The biaxial strain in the (010) plane at which the volume per atom of ZnCdSeS (Pmm2) reaches 25.349 Å³, within 0.040 Å³, is determined from SevenNet-l3i5 calculations performed with SevenNet. No settings other than -1, 0, +1 and +2 % were available for the calculations.

The search is started at +1 %, where 25.085 Å³ is obtained. The value obtained so far was too low. Since stretching a crystal usually gives it more volume, the search was moved to +2 %, where 25.360 Å³ was obtained. The target of 25.349 Å³ is thus met within the tolerance, and no further runs were required.